To find the uniaxial strain along z giving InPd (CsCl type) a pressure of 2.3 GPa (tolerance 0.2 GPa), a series of PBE calculations was run in the unnamed code. Only the settings -3, -2.5, -2, -1.5, -1, -0.5, +1, +1.5, +2, +2.5 and +3 % can be run.

Run 1 at +2.5 % gives −2.5 GPa. Stretching a crystal lowers the pressure in it, and the value so far is too low. The next run accordingly uses +1 % and yields −1.1 GPa. A straight line through the last two points meets the target at about −2.64 %, so the next run is at −2.5 %, the nearest available setting. It gives 3.0 GPa. The linear estimate is −1.90 %. The next run is therefore at −2 %, and it gives 2.4 GPa. The deviation from the target is within the tolerance, which ends the search.